Finding the biaxial strain in the (0001) plane that gives SiGe2Sn (R3m) the wanted volume per atom

Here the target is a volume per atom of 25.3 Å³ for SiGe2Sn (R3m), within 0.1 Å³, and the quantity we vary is the biaxial strain in the (0001) plane. Calculations are done with PBEsol in Quantum ESPRESSO 7.5. Keep in mind that calculations are available only at -3, -1.5, 0, +1.5 and +3 %, so the answer has to be one of these settings.

We start at 0 % and obtain 24.7 Å³. So far the result is too low. Recall that stretching a crystal usually gives it more volume. Following that, we try +1.5 % next and obtain 25.3 Å³. That is within the tolerance, which ends the search after two runs.